Finding the biaxial strain in the (001) plane that gives AlIn2Sb2N (I-4m2) the density we want

This example shows how to search for the biaxial strain in the (001) plane that brings the density of AlIn2Sb2N (I-4m2) to 5.520 g/cm³, within 0.006 g/cm³. Each run is a MACE-MPA-0 calculation in MACE. Each calculation has to use one of the settings listed here: -3, -2, -1 and 0 %.

Starting at 0 %, we obtain 5.444 g/cm³.

So far the value is too low. Since stretching a crystal usually lowers its density, the next setting to try is -2 %, which gives 5.523 g/cm³.

That is close enough to the target of 5.520 g/cm³, and we can stop.